## A target ionisation energy among films that contain gallium

The aim is to find, among 12 films that contain gallium, a crystal whose ionisation energy is 4.76 eV within 0.08 eV. We calculate one candidate after another, using PBE+D4 in CP2K. The geometries were not relaxed in this step, but earlier with PBE.

Earlier calculations provide the band gap of every candidate. We collect them in the following table.

```
candidate	crystal structure	film	band gap (eV)
Al4GaP5(11-20)	R3m	3.9 Å	2.3
GaCuAsCl(010)	Cc	7.9 Å	1.2
Ga5As2P3(100)	I-4m2	4.0 Å	1.8
GaInAsP(11-20)	R3m	10.3 Å	0.9
GaCuAsBr(11-20)	R3m	6.1 Å	1.0
AlGaO3(0001)	R-3	13.4 Å	3.5
CsRbGa2S4(100)	C2	10.6 Å	2.3
Ga2InAsP2(100)	Imm2	8.1 Å	1.3
Ga2O3(100)	C2/m	6.1 Å	2.0
Ga2SbP(11-20)	R3m	8.3 Å	0.9
GaBPN(11-20)	R3m	6.4 Å	1.3
AlGa3SbAs3(11-20)	P3m1	10.3 Å	1.0
```

For films that contain gallium, earlier results suggest that the ionisation energy is mostly higher where the band gap is larger. We let this guide the search. Our first choice is Ga5As2P3(100). Its ionisation energy is 5.35 eV. Too high, so we move to a smaller band gap and try GaCuAsCl(010) (1.2 eV). Its result is 4.80 eV. Its value matches the target of 4.76 eV within the tolerance, so this is the crystal the search was meant to find.